## Sifting through crystals that contain indium for a given estimated Vickers hardness

Which of 14 crystals that contain indium has an estimated Vickers hardness of 2.78 GPa, within 0.10 GPa? Calculations with PET-OMat-S in UPET 0.3.1, one candidate at a time, can find out.

Previous calculations supply the formation energy for all of the candidates, collected here.

```
candidate            formation energy (eV/atom)
In4AsP3 (P-43m)                           −0.23
Al6InSb7 (R3m)                            −0.13
AlIn2P3 (I-4m2)                           −0.35
AlInAs2 (P3m1)                            −0.33
In6Sb5As (Cm)                             −0.13
AlGa3In2P6 (Pm)                           −0.37
Al5GaIn2As8 (Imm2)                        −0.38
GaIn2Sb3 (P3m1)                           −0.10
In3SbP2 (P3m1)                            −0.14
Al4GaInB2P8 (Pm)                          −0.34
In6SbAs5 (P3m1)                           −0.20
In8As5P3 (Amm2)                           −0.23
Al4In4Sb5As3 (P3m1)                       −0.16
Al3GaIn2Sb5As (Cm)                        −0.15
```

Guided by earlier results for crystals that contain indium, the search relies on the finding that those with a higher formation energy mostly show a lower estimated Vickers hardness.

A calculation for Al3GaIn2Sb5As opens the search and yields 3.79 GPa. Since the value is above the target, GaIn2Sb3 follows, its formation energy of −0.10 eV/atom being higher. It returns 2.84 GPa. This is the crystal the search was looking for, found after two runs.